The question is which pressure brings the lattice parameter c of Si7Ge2C5 (R3m) to 68.03 Å, within 0.05 Å. Calculations with LDA in the unnamed plane-wave code answer it. The available settings are 0, 1, 2 and 4 GPa. No others can be run.

The search starts at 0 GPa. The result is 68.55 Å. So far the result is too high. Since pressure usually shortens the lattice parameters, the next setting is 1 GPa. It gave 68.27 Å. Fitting a straight line to the last two points puts the target at about 1.9 GPa. The run at 2 GPa, the nearest option, gives 68.03 Å. The value falls inside the tolerance. The search took three runs in all.